Our target is a density of 2.08 g/cm³, with a tolerance of 0.20 g/cm³. The candidates are 13 crystals that contain phosphorus. We compute their densities one by one with PBE in VASP.

We already have the mean atomic mass for each crystal. It is shown in the table.

```
candidate,mean atomic mass (u)
Ca2P (P6/mmm),37.04
GaAlP2 (P-4m2),39.66
CoOsP3 (Pm),68.42
AlGa2P3 (P2_1),43.23
B4Sb3P (P-4m2),54.94
Ga3PN2 (P6/mmm),44.69
Be2P (I4_1/amd),16.33
LiNb3P (Pm-3m),63.33
Ga2InP3 (P1),57.86
NbP3 (I4/mmm),46.46
B5P (Pm),14.17
BaZrP (P-6m2),86.51
In3PN2 (Imm2),67.24
```

Earlier results for crystals that contain phosphorus show a trend. Those with a higher mean atomic mass mostly have a higher density. We use this to guide the choice.

Step 1: calculate AlGa2P3. The result is 3.44 g/cm³. This is too high. So we choose a crystal with a lower mean atomic mass: Ca2P, with 37.04 u. It gives 2.08 g/cm³. The result agrees with the target 2.08 g/cm³ within the tolerance. The search ends with this crystal after two runs.